From a set of 10 crystals of space group Cmmm, a crystal with a Debye temperature of 380.58 K, allowing a deviation of 10.00 K, is to be found. Each candidate is calculated individually in MACE at the MACE-MPA-0 level. The candidates are listed below together with their mean atomic mass, which is known beforehand.

| candidate | mean atomic mass (u) |
|---|---|
| ScTaO4 | 48 |
| Ru3O8 | 39 |
| Hf2GeSnO8 | 56 |
| CaZn3Cu2 | 61 |
| CaZnO2 | 34 |
| GdCoNi4 | 75 |
| ScNbO4 | 34 |
| HfSn3Se8 | 97 |
| Mn7Co | 55 |
| Co2NiPt | 93 |

In earlier results for crystals of space group Cmmm, the Debye temperature is mostly lower when the mean atomic mass is higher. The selection of candidates is based on this. The calculation of Hf2GeSnO8 is carried out first and gives 512.71 K. This result is above the target, so a crystal with a higher mean atomic mass is taken next: GdCoNi4, whose mean atomic mass is 75 u. It gives 379.99 K. With this result inside the tolerance, the crystal is identified as the one sought, after two runs.